Question: which of 17 crystals of two elements has an elastic constant C12 of 158.1 GPa, within 8.0 GPa? The elastic constant C12 is calculated with MACE-MPA-0 in MACE, one candidate at a time.

The table lists the volume per atom of each candidate, as known from earlier calculations.

| candidate | structure | volume per atom (Å³) |
|---|---|---|
| PdSi | P2_13 | 14.15 |
| Pd4Mo | I4/m | 15.29 |
| ZnSe | wurtzite | 23.81 |
| AcN | wurtzite | 25.06 |
| Th2Zn17 | R-3m | 16.57 |
| NiSi | CsCl type | 11.13 |
| ScPd | CsCl type | 18.20 |
| Al3Fe4 | I4/mmm | 12.65 |
| Fe3Ge | Cu3Au type | 12.20 |
| GeS2 | I-42d | 25.34 |
| ScS | rock salt | 17.61 |
| FeCo3 | Cu3Au type | 11.31 |
| TaW | CsCl type | 17.09 |
| TaMo2 | CdI2 type | 16.44 |
| LiBr | rock salt | 21.11 |
| In5Ag | P4/mmm | 25.27 |
| NiMo2 | I4/mcm | 13.88 |

Earlier results for crystals of two elements show that a larger volume per atom mostly goes with a lower elastic constant C12, which guides the choice.

1. First candidate: LiBr, with an elastic constant C12 of 18.1 GPa.
2. To go up, the next choice is FeCo3, whose volume per atom of 11.31 Å³ is smaller. It gives 137.6 GPa.
3. Since the result falls short of the target, the next candidate is chosen with a smaller volume per atom. This is NiSi, with a volume per atom of 11.13 Å³, and its calculation yields 166.1 GPa.

The result meets the target of 158.1 GPa, which ends the search with this crystal.